Dependence of the density of Ga6TeSe3S2 (P321) on biaxial strain in the (0001) plane

Calculations with PBE+D3(BJ) in GPAW locate the biaxial strain in the (0001) plane that brings the density of Ga6TeSe3S2 (P321) to 4.92 g/cm³, within 0.01 g/cm³. The runs are restricted to -3.6, -2.4, -1.2 and 0 %.

The search starts at -3.6 %, with 5.01 g/cm³. The value so far is too high. Since stretching a crystal usually lowers its density, the next run uses -1.2 %, which gives 4.84 g/cm³.

A straight line through the last two runs reaches the target at about -2.3 %, and the nearest available setting, -2.4 %, gives 4.92 g/cm³. The search ends at -2.4 %, where the value of 4.92 g/cm³ meets the target.

The table below gives every run in sequence.

| strain (%) | density (g/cm³) |
|---|---|
| -3.6 | 5.01 |
| -1.2 | 4.84 |
| -2.4 | 4.92 |